Consider BaAl4PbTe8 (P422). Calculations with PBE in VASP are used to find the biaxial strain in the (001) plane at which its mean nearest-neighbour distance equals 2.779 Å, to within 0.001 Å. The setting cannot be varied freely here, because results can be obtained at -3, -1.5, 0, +1.5 and +3 % and at no other values.

We begin at 0 % and obtain 2.785 Å.

So far the value is too high. Since stretching a crystal usually moves its atoms apart, the next setting should lie on the side that corrects this, and we therefore try -3 %, which gives 2.775 Å.

A linear estimate from the last two points puts the target at roughly -1.8 %, so the next run is at -1.5 %, the nearest setting we can use. It yields 2.779 Å.

The result is within the tolerance of the target, so we stop here, having made three runs.